The aim is to find the biaxial strain in the (0001) plane that brings the density of Bi2Te3 (R-3m) to 8.02 g/cm³, within 0.01 g/cm³. This is done by a sequence of calculations with LDA in CP2K. The settings open to calculation are restricted to -1.6, -0.8, 0, +0.8 and +1.6 %.

A value of 7.97 g/cm³ results from the first run, at +0.8 %. Because the current result is too low and stretching a crystal usually lowers its density, the search proceeds to -0.8 %. The value found there is 8.08 g/cm³. If the last two runs are joined by a straight line, the target is reached at about +0.07 %. The nearest setting that can be used is 0 %, where the value is 8.02 g/cm³. The tolerance is thereby met, and no further runs are needed.

The complete set of runs discussed above is given in the table that follows, arranged in the order of execution.

```
strain (%),density (g/cm³)
0.8,7.97
-0.8,8.08
0,8.02
```